Picking one of the crystals of four elements by its refractive index

Using PBEsol in the unnamed plane-wave code, I went through 11 crystals of four elements one at a time to find one with a refractive index of 2.202, allowing 0.030.

I started from the band gap values that earlier calculations had produced for the candidates:

```
candidate     structure  band gap (eV)
CsRb3Pb4Br12         Pm           2.70
Ba2TiSnO6         Fm-3m           3.02
MgGa2Te3Se           P1           1.49
Cs2Sn2Br5Cl      Pmc2_1           2.30
Al2Au2SeS3           C2           1.59
TiGe3N4O2            P1           2.88
RbKNb2O6            R3m           2.30
Sr2NbGaO6         Fm-3m           3.38
LiGeBO4             I-4           4.63
Mg2SiSnN4          P2_1           2.25
MgZnIn4O8         F-43m           1.57
```

I relied on a trend seen in earlier results for crystals of four elements: a larger band gap mostly came with a lower refractive index.

1. I started with Ba2TiSnO6, which gave 2.311.
2. That was too high, so I took a crystal with a larger band gap next: Sr2NbGaO6, with a band gap of 3.38 eV. It gave 2.188.

That matched the target of 2.202 within the tolerance, which made this crystal the answer.